## Crystals that contain silicon screened for a given density of states near the Fermi level

Among 12 crystals that contain silicon, one with a density of states near the Fermi level of 0.29 states/eV per atom ± 0.03 states/eV per atom is to be found. RPBE calculations in Quantum ESPRESSO 7.5 are made for one candidate at a time. The calculations were done on structures that had previously been relaxed with PBEsol.

The candidates are listed with their known mean atomic mass.

```
candidate          mean atomic mass (u)
Cr4GaSiC2 (P-6m2)                 41.23
GaNi6Si2 (P-62m)                  53.12
TiTaSi2 (R-3m)                    71.25
NiSi (Pnma)                       43.39
NdRu3Si2 (P6/mmm)                 83.94
PtSi (Pnma)                      111.58
Si2Ge4SnPb (Fmm2)                 84.07
Pt2SiGe (Pmc2_1)                 122.72
YTaSi2 (Pmc2_1)                   81.51
CrFeSi2 (P2_1)                    41.00
Ni6Si2B (P-62m)                   46.57
Ti3NbSi4 (Pmmm)                   43.61
```

Previous calculations on crystals that contain silicon mostly show a lower density of states near the Fermi level for those with a higher mean atomic mass. The search was guided accordingly.

1. The search is started with Cr4GaSiC2. Its density of states near the Fermi level is found to be 0.86 states/eV per atom.
2. With the result above the target, Si2Ge4SnPb is calculated next, as its mean atomic mass of 84.07 u is higher. This yields 0.03 states/eV per atom.
3. Fitting a straight line to the last two results gives a mean atomic mass of about 70.65 u. So TiTaSi2 is next, at 71.25 u. Its result is 0.59 states/eV per atom.
4. The linear estimate from the last two results is a mean atomic mass of about 78.12 u. The remaining candidate nearest to that is YTaSi2, at 81.51 u, and it gave 0.27 states/eV per atom.

This crystal matches the target of 0.29 states/eV per atom within the tolerance and is taken as the result of the search.